To find which of 11 crystals with the rock-salt structure had a lattice parameter a of 4.1161 Å (tolerance 0.0800 Å), I calculated the lattice parameter a candidate by candidate using SevenNet with SevenNet-l3i5.

The mean atomic mass of each candidate was already known and is listed below.

| candidate | mean atomic mass (u) |
|---|---|
| NaH | 12.0 |
| SnSe | 98.8 |
| CuS | 47.8 |
| LaTe | 133.3 |
| InSe | 96.9 |
| CrN | 33.0 |
| BaO | 76.7 |
| VC | 31.5 |
| HfB | 94.7 |
| SmO | 83.2 |
| BeO | 12.5 |

Among crystals with the rock-salt structure, earlier results showed mean atomic mass and lattice parameter a mostly rising together: a higher mean atomic mass usually meant a larger lattice parameter a. This guided the choice.

My first pick was SmO, with a result of 4.9650 Å. The result was above the target, so the next candidate needed a lower mean atomic mass. I chose CuS (47.8 u), which gave 4.8995 Å. Too high, so I moved to a lower mean atomic mass and tried BeO, whose mean atomic mass is 12.5 u. The result was 3.6489 Å. Joining the last two results with a straight line gave about 25.7 u for the mean atomic mass needed. I picked VC (31.5 u), the nearest one left, and got 4.1614 Å. With this crystal inside the tolerance, the search was complete after four runs.